Search over pressure for a target shortest interatomic distance of YN (rock salt)

At which pressure does the shortest interatomic distance of YN (rock salt) reach 2.341 Å, within 0.006 Å? PBEsol calculations in the unnamed code are used to find out. Only -2, -1, 0, 4.5, 9, 15, 22.5 and 30 GPa can be used as settings for the runs.

Starting from 0 GPa gives 2.428 Å. The value so far is too high. Since pressure usually brings the atoms closer together, the next run uses 9 GPa, which gives 2.390 Å. A straight line through the last two runs reaches the target at about 20.6 GPa. The nearest available setting is 22.5 GPa, which gives 2.344 Å. The tolerance is met, and the search concludes.